The aim here is to find at which strain along [010] under uniaxial stress the volume per atom of Al5CoCu (Cm) comes to 14.296 Å³, within 0.010 Å³. I answer this with PBEsol calculations in VASP 6.6.1. Calculations can be carried out only at the following settings: -1.2, 0, +1.2 and +2.4 %.

The first run, at 0 %, gave 14.140 Å³. The value obtained so far was too low. Since stretching a crystal usually gives it more volume, I chose +2.4 % as the next setting, which gave 14.293 Å³. The result agrees with the target within the tolerance, and the search was complete after two runs.